# Screening films that contain bromine for a given ionisation energy

Calculations with r2SCAN in VASP search 10 films that contain bromine for an ionisation energy of 6.258 eV, within 0.060 eV. One candidate is calculated at a time. All structures were first relaxed with PBEsol. The values were then calculated on these structures.

The band gap of every candidate is known from earlier calculations. It is listed in the following table.

\begin{tabular}{lrrr}
\hline
candidate & crystal structure & film & band gap (eV) \\
\hline
Sr2Ca2H7Br(010) & – & 14 Å, Br at the surface & 3.6 \\
CaBrCl(111) & – & 8 Å, Br at the surface & 5.5 \\
CsPbBr3(010) & Pnma & 9.1 Å & 3.6 \\
Li4BrCl3(010) & C2/m & 5.5 Å & 5.1 \\
NaBr(110) & rock salt & 12.6 Å & 4.5 \\
Si3Br(111) & – & 9 Å, H-capped, Br at the surface & 1.1 \\
K2BrCl(11-20) & R-3m & 9.0 Å & 4.8 \\
In2IBr(010) & Amm2 & 11.6 Å & 1.5 \\
Sc2BiBrO4(101) & P4/mmm & 10.8 Å & 3.0 \\
InBr(010) & Cmcm & 18.1 Å & 1.2 \\
\hline
\end{tabular}

In films that contain bromine, the band gap and the ionisation energy mostly rise together, as earlier results show. Those with a larger band gap thus tend to have a higher ionisation energy. This guided the search.

Sr2Ca2H7Br(010) is calculated first. Its ionisation energy comes out as 6.088 eV. This is too low. A crystal with a larger band gap is next. This is NaBr(110), with a band gap of 4.5 eV. It gives 6.264 eV. This crystal is the one sought. The search needed two runs in total.